The maximum gap near the Fermi level of nitrogen-doped crystals and the search for a target value

Among 14 nitrogen-doped crystals, one with a maximum gap near the Fermi level of 3.892 eV (tolerance 0.100 eV) is sought. Each candidate is calculated in turn with r2SCAN in the unnamed plane-wave code. Each candidate's change in volume per atom, taken from earlier calculations, is listed below.

| candidate | crystal structure | defect | change in volume (%) |
|---|---|---|---|
| CsIO3 | R3m | N-doped, cell of 45 atoms | 0.4 |
| ScZrAgSe4 | Imma | N-doped, cell of 56 atoms | −2.0 |
| ScAlIn2O6 | P-6m2 | N-doped, cell of 30 atoms | 0.6 |
| ZrSiC2 | P3m1 | N-doped, cell of 48 atoms | −0.4 |
| Nb2Cu3O8 | P-1 | N-doped, cell of 26 atoms | −0.2 |
| Ga5InP6 | Cm | N-doped, cell of 24 atoms | −4.1 |
| Zn2Cd2SeS3 | P3m1 | N-doped, cell of 32 atoms | −3.3 |
| Mg2VO3 | Immm | N-doped, cell of 36 atoms | 0.0 |
| LuScAl2O6 | P-3m1 | N-doped, cell of 30 atoms | 0.7 |
| Sc2O3 | R-3c | N-doped, cell of 40 atoms | 0.6 |
| La2MgHfO6 | P2_1/c | N-doped, cell of 40 atoms | 0.5 |
| Mg2ZnO3 | P-3m1 | N-doped, cell of 24 atoms | 0.7 |
| ZrTi2Pb3O9 | Pmm2 | N-doped, cell of 30 atoms | 0.0 |
| BaSrCa2Sb2O | I4mm | N-doped, cell of 35 atoms | 0.3 |

Guide: for nitrogen-doped crystals, earlier results show a larger maximum gap near the Fermi level mostly where the change in volume per atom is larger.

For N-doped Sc2O3, tried first, the maximum gap near the Fermi level comes out at 2.513 eV. Too low, hence N-doped LuScAl2O6, with change in volume per atom 0.7 %, which is larger. It gives 3.914 eV. This matches 3.892 eV within the tolerance, so this crystal is the one looked for.